**Screening of crystals that contain tin by shear modulus**

The aim was to find which of 12 crystals that contain tin had a shear modulus of 120.15 GPa, within 4.00 GPa. The shear modulus was calculated with PET-OMat-S in UPET for one candidate at a time.

Previously calculated values of the mean nearest-neighbour distance for the candidates were as follows.

<table>
<tr><th>candidate</th><th>structure</th><th>mean nearest-neighbour distance (Å)</th></tr>
<tr><td>Ru4Ge3Sn</td><td>R3</td><td>2.51</td></tr>
<tr><td>Sc4Au4GeSn3</td><td>P-43m</td><td>2.78</td></tr>
<tr><td>Cu3Ag7Pd2Sn4</td><td>Pm</td><td>2.80</td></tr>
<tr><td>Si11Sn</td><td>R3</td><td>2.38</td></tr>
<tr><td>Li2Y2MgSn</td><td>P-6m2</td><td>2.96</td></tr>
<tr><td>V3Mn3Sn2</td><td>P-6m2</td><td>2.53</td></tr>
<tr><td>Cu3AuSn4</td><td>C2/m</td><td>2.64</td></tr>
<tr><td>Si3SnC4</td><td>Amm2</td><td>1.93</td></tr>
<tr><td>Ge2SnN4</td><td>R3m</td><td>2.00</td></tr>
<tr><td>Si5Ge3Sn3C5</td><td>R3m</td><td>2.09</td></tr>
<tr><td>FeCuSn2O6</td><td>R3</td><td>2.04</td></tr>
<tr><td>Mg2PtSn</td><td>P6_3/mmc</td><td>2.72</td></tr>
</table>

For crystals that contain tin, previous results indicated that the mean nearest-neighbour distance and the shear modulus mostly moved in opposite directions, those with a larger mean nearest-neighbour distance having a lower shear modulus. This informed the selection.

For Mg2PtSn, the first candidate, the calculated shear modulus was 34.12 GPa.

The value lay below the target, so the search moved to a smaller mean nearest-neighbour distance. For Si3SnC4, with 1.93 Å, the calculation gave 140.46 GPa.

A straight line through the last two results put the target at a mean nearest-neighbour distance of about 2.08 Å. Of the candidates left, Si5Ge3Sn3C5 came nearest, at 2.09 Å, and it gave 62.69 GPa.

A linear estimate based on the last two results gave a mean nearest-neighbour distance of about 1.97 Å. The candidate Ge2SnN4, with 2.00 Å, was closest and resulted in 121.99 GPa.

The value agreed with the target of 120.15 GPa, so this crystal was taken as the one sought.